Solving for pressure: the mean nearest-neighbour distance of ZrTiPb2O6 (P4/mmm)

For ZrTiPb2O6 (P4/mmm), we search for the pressure at which the mean nearest-neighbour distance equals 2.139 Å within 0.001 Å. All runs use PBEsol in VASP. Runs are possible at 0, 2.5, 5 and 7.5 GPa, and at no other setting.

The search begins at 7.5 GPa, which gives 2.121 Å. The current result is too low. We use the fact that pressure usually brings the atoms closer together and choose 2.5 GPa as the next setting. This run gives 2.139 Å. That is close enough to the target 2.139 Å, and the search ends. It takes two runs in total.